## Screening films with (110) faces that contain copper for a target maximum atomic spin moment

To find which of 10 films with (110) faces that contain copper has a maximum atomic spin moment of 3.02 μB within 0.10 μB, I calculated the maximum atomic spin moment for one candidate at a time with PBE in SIESTA 5.4.2.

For each candidate, the density of states near the Fermi level is known from earlier work. The table lists them.

| candidate | crystal structure | film | DOS within 0.2 eV of the Fermi level (states/eV per atom) |
|---|---|---|---|
| MnAlCoCu(110) | P4mm | 4.2 Å | 0.69 |
| MnAlInCu(110) | P4mm | 8.4 Å | 0.51 |
| CoNiCuIr(110) | Pmm2 | 4.2 Å | 1.25 |
| Fe3Ni5Cu2(110) | – | 9 Å, Cu at the surface | 0.83 |
| FeCu3(110) | P4/mmm | 3.6 Å | 0.58 |
| Co2CuAg(110) | P4mm | 5.7 Å | 0.76 |
| VAlCoCu(110) | P4mm | 3.9 Å | 1.08 |
| CoCu2Ag(110) | P4/mmm | 5.7 Å | 0.82 |
| TiCoCu2(110) | Pmmm | 6.5 Å | 0.97 |
| Co2Cu(110) | I4/mmm | 5.4 Å | 0.93 |

Looking at earlier results for films with (110) faces that contain copper, the ones with a higher density of states near the Fermi level mostly show a smaller maximum atomic spin moment, so the density of states near the Fermi level serves as a guide in the choice.

For Fe3Ni5Cu2(110), the first one tried, the maximum atomic spin moment is 2.85 μB.

Too low. A lower density of states near the Fermi level should help, so CoCu2Ag(110) is next, with a density of states near the Fermi level of 0.82 states/eV per atom, and it gives 1.81 μB.

That goes against the rule of thumb: CoCu2Ag(110) is further from the target, so the density of states near the Fermi level alone doesn't decide it. We are below the target, so I chose FeCu3(110), which has a lower density of states near the Fermi level (0.58 states/eV per atom). The calculation gives 2.96 μB.

So this crystal is the one, found after three runs.